# Required pressure for a target maximum zone-centre phonon frequency without LO shift in Co4Si3Ge (R3)

This memo tracks a search on Co4Si3Ge (R3). The pressure is varied until the maximum zone-centre phonon frequency without LO shift is 433.60 cm⁻¹ within 2.00 cm⁻¹. All runs use LDA in VASP 6.6.1. Results can be obtained only for 0, 4, 8 and 16 GPa.

First run, at 8 GPa: 456.05 cm⁻¹.

The value is above target. To find the direction, we run at 4 GPa. Result: 445.15 cm⁻¹.

A linear estimate puts the target near -0.2 GPa. The run at 0 GPa, the nearest available, gives 433.86 cm⁻¹.

The target was 433.60 cm⁻¹. This result is within the tolerance, so the search stops.